This search finds the pressure for which Ru (hcp) reaches a lattice parameter c of 4.2357 Å, with a tolerance of 0.0020 Å. Runs use PET-MAD-S 1.6 in UPET. The answer must come from runs at 0, 2, 4, 6 and 8 GPa, since these are the only settings that can be computed.

Run 1 is at 0 GPa: 4.2704 Å. The value is too high. Since pressure usually shortens the lattice parameters, the next run uses 4 GPa, which gives 4.2519 Å. From a straight line through the last two points, the target lies near 7.5 GPa. At 8 GPa, the nearest setting, the result is 4.2347 Å. With this result inside the tolerance, the search ends. It took three runs.